At which number of layers does GeSnS2 (Pmc2_1) have a minimum direct gap of 1.73 eV? We accept a deviation of 0.07 eV. The calculations use HSE06@PBE in GPAW 26.7.0. Structure relaxation was a separate step. It used another method, rVV10. Only the settings 1, 2, 3 and 5 layers can be used for the runs.

At 5 layers, the first run gives 1.11 eV. The first run used the setting at one end of the range, and its value is too low. Only settings on one side are left. The next run uses 2 layers. It gives 2.06 eV. The target lies between the results at 2 layers and 5 layers. So we try 3 layers, which lies between them. The result is 1.72 eV. This lies within the tolerance. The search took three runs.